To find the strain along [001] under uniaxial stress that brings the transverse strain of Eu2TeS (P4/mmm) to 0.07 % within 0.01 %, a series of PBE calculations was run in VASP 6.6.1. Calculations are, however, available only at -2, -1, +1 and +2 %, so the answer must be drawn from these settings alone.

The first run, at +1 %, gives -0.08 %.

It is known that a crystal that is stretched in one direction usually shrinks across it. As the result obtained so far is too low, the search moves accordingly to -1 %, where the value is 0.07 %.

With the target met to within the tolerance, nothing further is required.